Search among 13 crystals of space group P-3m1 for a band gap of 1.7 eV, within 0.2 eV. Each band gap is calculated separately, with HSE06 in VASP. A relaxation with PBEsol preceded these calculations.

For each candidate the mean atomic mass is available in advance:

| candidate | mean atomic mass (u) |
|---|---|
| LuScAl2O6 | 37 |
| Sc2O3 | 28 |
| Cs2ScAuCl6 | 72 |
| AlGaCu2O4 | 36 |
| ScIn2N3 | 53 |
| SiGe | 50 |
| Sn3Te2Se | 115 |
| SrV2As2 | 68 |
| W2MoO9 | 51 |
| YbLaAl2O6 | 46 |
| Rb4ZrPtBr12 | 88 |
| Al2GaInO6 | 33 |
| BaCd2As2 | 102 |

Earlier data on crystals of space group P-3m1 help here. Those with a higher mean atomic mass tend to have a smaller band gap. So the mean atomic mass points to the next candidate.

The first candidate is SrV2As2. Its band gap comes out at 0.0 eV. Since the result is too low, the next candidate has a lower mean atomic mass. This is YbLaAl2O6, with 46 u. Its result: 5.1 eV. The last two results define a straight line. It meets the target near a mean atomic mass of 61 u. Closest left: ScIn2N3, at 53 u, giving 2.3 eV. After three runs, no crystal was found. The wanted crystal should have a mean atomic mass from 53 u to 68 u. This follows from the results and from the rule that guided the search. None of the remaining candidates falls in that window. The nearest value came from ScIn2N3: 2.3 eV.